One at a time, 12 crystals that contain gallium are examined with TPSS in VASP to find a crystal whose minimum direct gap comes to 0.69 eV, within 0.10 eV.

As a guide, the following table gives the mean atomic mass of each crystal, already known.

```
candidate          mean atomic mass (u)
GaAlN2 (Pmn2_1)                   31.18
Ga5As4P (Cm)                      67.93
GaInN2 (Pmc2_1)                   53.14
Ga3InN4 (P3m1)                    47.50
Al3GaOs2 (C2)                     88.52
Al2Ga3InP6 (P3m1)                 46.98
Al7GaN8 (Pmm2)                    23.17
YGaN2 (R-3m)                      46.66
AlGa2N3 (P3m1)                    34.74
LiGaO2 (I4_1/amd)                 27.17
GaAlSb2 (P-4m2)                   85.06
Al2Ga3N5 (I-4m2)                  33.32
```

Among crystals that contain gallium, previous calculations indicate that a higher mean atomic mass usually goes with a smaller minimum direct gap. This trend informs which candidate to examine next. The first candidate is GaAlN2, whose minimum direct gap comes out as 2.79 eV. Since the value is too high, the next candidate should have a higher mean atomic mass. Ga5As4P, with 67.93 u, gives 0.69 eV. This is the crystal the search was meant to find, and it took two runs to reach it.